For YSc2N3 (Cmcm), the thickness of a film with (001) faces is sought that gives an ionisation energy of 3.369 eV, with a tolerance of 0.010 eV. All runs use PBE in the unnamed plane-wave code. The available settings are limited to 4.7, 7, 9.3 and 11.7 Å, and each run uses one of these.

Run 1, at 9.3 Å, gives 3.326 eV. This is too low. As the direction is not yet known, a second run is made at 11.7 Å, giving 3.363 eV. The result agrees with the target of 3.369 eV to within the tolerance, so the search is complete after two runs.